At which strain along a shortest lattice vector under uniaxial stress does the ionisation energy of MoS2 (single layer) come to 6.217 eV, within 0.006 eV? I tried to answer this with LDA calculations in GPAW 26.7.0. Before these calculations, I had relaxed the crystal structures with PBE. I could only run the calculations at -2, -1, 0, +1 and +2 %, so the answer has to come from those settings.

I started at 0 % and got 6.159 eV. Too low, but a single run does not show which way the value moves. A second run at −1 % gives 6.190 eV. By a straight line through the last two points, the target should lie around −1.9 %. At −2 %, the nearest setting, the result is 6.220 eV. That result lies within the tolerance, so three runs were all it took.

Laid out in one place, and in the order in which they were made, the runs look like this.

\begin{tabular}{lr}
\hline
strain (\%) & ionisation energy (eV) \\
\hline
0 & 6.159 \\
-1 & 6.190 \\
-2 & 6.220 \\
\hline
\end{tabular}